At which biaxial strain in the (100) plane does the mean nearest-neighbour distance of Hg3TeS2 (C2) reach 2.4635 Å, to within 0.0005 Å? We answer this with PBE+D3(BJ) calculations in VASP 6.6.1. Only the settings 0, +1.2, +2.4 and +3.6 % are available for runs.

Our first run is at 0 %. It yields 2.4733 Å. Since the first run already used a setting at the edge of the range and gave too high a value, only one direction is left. The run with +2.4 % gives 2.4670 Å. From the last two runs, a linear estimate places the target at about +3.7 %. At +3.6 %, the nearest available setting, we obtain 2.4632 Å. This result is close enough to 2.4635 Å, so we stop here.